A search over crystals that contain oxygen for a set mean nearest-neighbour distance

The task is to find, among 15 crystals that contain oxygen, a crystal whose mean nearest-neighbour distance is 2.569 Å. A deviation of 0.020 Å is allowed. The calculations use PBE+D3(BJ) in VASP, one crystal after another.

The table lists the known mean atomic mass of each candidate.

| candidate | structure | mean atomic mass (u) |
|---|---|---|
| Zn2CdSnO4 | Imm2 | 53.2 |
| MgGe2O5 | Cmcm | 31.2 |
| AgAu3O8 | Amm2 | 68.9 |
| PbSb2O6 | R3 | 60.7 |
| SiGe2SnO8 | P1 | 35.0 |
| TiZnBi2O6 | P4mm | 62.7 |
| V2O5 | Cmcm | 26.0 |
| ZnGeO3 | R3m | 37.2 |
| LuAlO3 | P3m1 | 50.0 |
| ZrV2H2O6 | P-3m1 | 26.5 |
| Li2H2SeO | Pm | 18.5 |
| TaWO4 | P-6m2 | 71.5 |
| AlIO | Pmmn | 56.6 |
| CdBiBrO2 | P2_1/m | 86.7 |
| BiClO | P4/nmm | 86.8 |

Earlier results for crystals that contain oxygen show that those with a higher mean atomic mass mostly have a larger mean nearest-neighbour distance. We use this to choose the next candidate. For V2O5, the first candidate, we get 1.699 Å. The result lies below the target. So we turn to BiClO, which has a higher mean atomic mass of 86.8 u. Its value is 2.576 Å. This matches the target of 2.569 Å, so this crystal is the answer.